The question addressed here is at which share of Zn replaced by Hg the density of ZnTe (zinc blende) equals 7.43 g/cm³ to within 0.10 g/cm³. Calculations with PBEsol in Quantum ESPRESSO 7.5 are used to answer it. The available runs are restricted to the settings 0, 25, 50, 75 and 100 %.

The initial run is made at 25 % and gives 6.38 g/cm³. The value is too low, but one run alone does not indicate the direction of change, so a second run follows at 50 %, giving 6.94 g/cm³. The last two results, joined by a straight line, reach the target at roughly 72 %. At 75 %, the nearest available setting, the result is 7.42 g/cm³. This lies within the tolerance, and the search is complete after three runs.